One candidate at a time, the bulk modulus of 12 crystals of three elements is calculated with SevenNet-0 in SevenNet until one comes to 41 GPa within 6 GPa. The table sets out the mean nearest-neighbour distance of every candidate, as known from earlier calculations.

```
candidate          mean nearest-neighbour distance (Å)
Pd2SiGe (P2_1/m)                                 2.486
TaSi3C4 (P3m1)                                   1.909
Mn3Co2Ni (P-3m1)                                 2.480
Ni2RuSi6 (P-3m1)                                 2.355
CuAg2Sn (Pmn2_1)                                 2.855
Mg6InSn (P4/mmm)                                 3.171
MgScB4 (Pmmm)                                    2.021
Al4Sb3As (P-43m)                                 2.584
Si6GeC3 (Cm)                                     1.891
Zr4HfSe10 (I4/m)                                 2.841
EuNb2O6 (P4/mmm)                                 2.074
SnSiO4 (I4_1/amd)                                1.725
```

The choice is guided by earlier results for crystals of three elements: where the mean nearest-neighbour distance is larger, the bulk modulus is mostly lower.

The first candidate is TaSi3C4, with a bulk modulus of 200 GPa. Too high, so the search moves to a larger mean nearest-neighbour distance and takes Mg6InSn, with 3.171 Å. The result is 38 GPa. Close enough to 41 GPa, so this crystal is the one looked for.